# Which biaxial strain in the (001) plane gives the wanted effective hole mass for KCr2FeO8 (C2/m)

At which biaxial strain in the (001) plane does the effective hole mass of KCr2FeO8 (C2/m) equal 2.87 mₑ, within 0.01 mₑ? Calculations with PBE in VASP settle it. Only -1, 0, +1 and +2 % can be used. Other settings are not available for runs.

A first calculation at 0 % gives 2.81 mₑ. Too low so far. To find the direction, the next run is at +2 %. The result is 3.00 mₑ. A linear estimate from the last two runs points to about +0.6 %. The closest setting that can be used is +1 %. The result there is 2.87 mₑ. That is close enough to 2.87 mₑ. No further runs are needed.

The following table gathers every run from the text. Each appears in the order it was made.

```
strain (%)  hole mass (mₑ)
0                     2.81
2                     3.00
1                     2.87
```